# A search among crystals of three elements for a wanted band gap

Calculations with PBE in the unnamed plane-wave code are used to search 12 crystals of three elements. The target is a band gap of 0.89 eV, with a tolerance of 0.07 eV. One candidate is calculated at a time.

Earlier calculations give the formation energy for every candidate. The following table lists them.

```
candidate        formation energy (eV/atom)
Ni4Si3Ge (P2_1)                     -0.3253
Zr4Al3Ga (Pmmm)                     -0.4644
Al2HgS4 (P-42m)                     -0.8178
MgMnTe2 (P-4m2)                     -0.5051
Sc5InN6 (P2/m)                      -1.5025
Zn2CdO3 (Cm)                        -1.2469
Zr3TiO8 (Amm2)                      -3.2379
GaAlP2 (Cm)                         -0.5262
GaIn6Sb7 (R3m)                      -0.1193
Pr3AlC (Pm-3m)                      -0.2868
Ga5Sb2As3 (R3m)                     -0.2433
Zr2N2O (C2/m)                       -2.0586
```

We draw on earlier results for crystals of three elements. In these, a higher formation energy usually comes with a smaller band gap. The search is guided accordingly.

First, Zn2CdO3 is calculated. Its band gap is 0.23 eV. Too low. We move to a lower formation energy and select Zr2N2O, with -2.0586 eV/atom. There the value is 1.81 eV. A straight line through the last two results puts the target at a formation energy of about -1.5860 eV/atom. Of the remaining candidates, Sc5InN6 comes nearest, at -1.5025 eV/atom. It gives 0.56 eV. This search closes without a result after three runs. Its guiding rule and the values found so far point to a formation energy above -2.0586 eV/atom and below -1.5025 eV/atom. No candidate left untried lies in that window. The best approach was 0.56 eV, for Sc5InN6.